Calculations with SevenNet-l3i5 in SevenNet serve to find the biaxial strain in the (001) plane that brings the density of CoNi2B3 (Amm2) to 7.00 g/cm³, to within 0.01 g/cm³. Calculations are available only at 0, +1, +2 and +3 %, so the answer must be chosen from these settings.

The first run, at 0 %, gives 7.22 g/cm³. The value so far is too high. Since stretching a crystal usually lowers its density, the next run uses +2 %, which gives 7.08 g/cm³. A straight line through the two latest results gives about +3.1 % for the target. The nearest available setting, +3 %, yields 7.00 g/cm³. The target of 7.00 g/cm³ is thereby reached within the tolerance, after three runs in total.

The table that follows gives each run in turn, from first to last.

| strain (%) | density (g/cm³) |
|---|---|
| 0 | 7.22 |
| 2 | 7.08 |
| 3 | 7.00 |